**A target band gap among crystals that contain selenium**

Which of 12 crystals that contain selenium has a band gap of 0.678 eV, within 0.060 eV? We calculate the band gap for one candidate at a time, using BLYP+D3(BJ) in SIESTA 5.4.2.

For every candidate, the volume per atom is already known from earlier calculations. Here they are.

```
candidate,volume per atom (Å³)
HgSe (zinc blende),29.02
Zn3TeSeS (Imm2),23.76
ZnSe (zinc blende),23.10
Ga4Se3S (R3m),23.82
Mg2ZnCdSe4 (P3m1),25.76
Mg2Pb3SeS4 (Imm2),23.78
CdSe (zinc blende),28.77
In2TeSe (P-6m2),32.28
MgHg4Se5 (I-4m2),28.15
Cd3TeSeS (Imm2),29.48
CdSe (wurtzite),29.08
Mg3TeSeS (Imm2),26.50
```

We can make use of earlier results for crystals that contain selenium. In those, the volume per atom and the band gap mostly move in opposite directions, so a larger volume per atom points to a smaller band gap.

We begin with Mg3TeSeS. Its band gap comes out as 2.366 eV.

That is too high, so next we pick a crystal with a larger volume per atom: Cd3TeSeS, at 29.48 Å³. It gives 0.589 eV.

The last two results define a straight line. It reaches the target at a volume per atom of roughly 29.33 Å³, so we take CdSe (wurtzite), with 29.08 Å³. The result is 0.699 eV.

The result lies within the tolerance, so we have found the crystal we wanted after three runs.